Among 12 crystals that contain hafnium, one with a band gap of 2.00 eV, within 0.10 eV, is sought. Candidates are calculated one at a time with WC in ABINIT. Relaxation of the structures was done separately, with PBE. Known values of mean atomic mass for the candidates:

| candidate | structure | mean atomic mass (u) |
|---|---|---|
| Zr2HfTiO8 | Cmm2 | 44.73 |
| Sr2HfSnO6 | C2/m | 56.84 |
| HfGeO4 | P-4m2 | 52.52 |
| HfTiO4 | P4/nbm | 48.39 |
| ZrHfTi2O8 | C222 | 41.12 |
| ZrHfN2 | Pmmn | 74.43 |
| ZrHfO4 | P-4m2 | 55.62 |
| HfSnO4 | P-4m2 | 60.20 |
| HfSiC2 | P3m1 | 57.65 |
| HfSiO4 | P-4m2 | 45.10 |
| HfTa5C6 | P-3m1 | 96.28 |
| HfTiO4 | P-4m2 | 48.39 |

Among crystals that contain hafnium, a higher mean atomic mass mostly goes with lower values of band gap, according to earlier results. The search uses this.

The first candidate is ZrHfTi2O8, with a band gap of 2.21 eV. This is above the target. A candidate with a higher mean atomic mass should help, and Zr2HfTiO8 has one, at 44.73 u. Its result is 2.55 eV. Moving to Zr2HfTiO8 took the result away from the target, so the mean atomic mass is only a rough guide. The search goes on. With the value too high, the next choice is HfGeO4, whose mean atomic mass of 52.52 u is higher. The calculation gives 0.86 eV. Too low. Moving to a lower mean atomic mass, the next candidate is HfSiO4 (45.10 u), which yields 2.06 eV. The search therefore ends here with the crystal sought.